Which of the films with (11-20) faces that contain fluorine meets the electron affinity requirement

Among 10 films with (11-20) faces that contain fluorine, the task is to find one with an electron affinity of 3.780 eV, within 0.100 eV. The electron affinity is calculated with PBE in Quantum ESPRESSO 7.5, one candidate at a time.

Previous calculations provide the mean nearest-neighbour distance for all candidates, summarised here.

```
candidate         crystal structure    film  mean nearest-neighbour distance (Å)
RbKGeF6(11-20)                 P3m1   8.8 Å                               2.0349
Rb2LiFeF6(11-20)              P-3m1   9.1 Å                               2.0986
HfAlN2F(11-20)                P-6m2  10.0 Å                               1.8681
Li2HfF6(11-20)                P-31m   7.5 Å                               1.8978
CaHfO2F2(11-20)                 R3m   5.6 Å                               2.0696
Y2ClF(11-20)                    R3m   5.5 Å                               2.4327
KYF4(11-20)                    R-3m  10.1 Å                               2.2804
Ca2ClF3(11-20)                  R3m   5.9 Å                               2.2929
SrPbF4(11-20)                  R-3m   8.4 Å                               2.4061
Ca2NF(11-20)                   R-3m   7.1 Å                               2.2930
```

In earlier results for films with (11-20) faces that contain fluorine, the mean nearest-neighbour distance and the electron affinity mostly move in opposite directions, so that a larger mean nearest-neighbour distance tends to mean a smaller electron affinity. The candidates are picked with this in mind.

We start with Ca2ClF3(11-20), which gives 1.566 eV. Since the value is too low, the next choice is Li2HfF6(11-20), with a smaller mean nearest-neighbour distance of 1.8978 Å. The result is 3.107 eV. The result is below the target. We therefore move to a crystal with a smaller mean nearest-neighbour distance, namely HfAlN2F(11-20) (1.8681 Å), which gives 3.827 eV. This crystal meets the requirement, and the search ends here.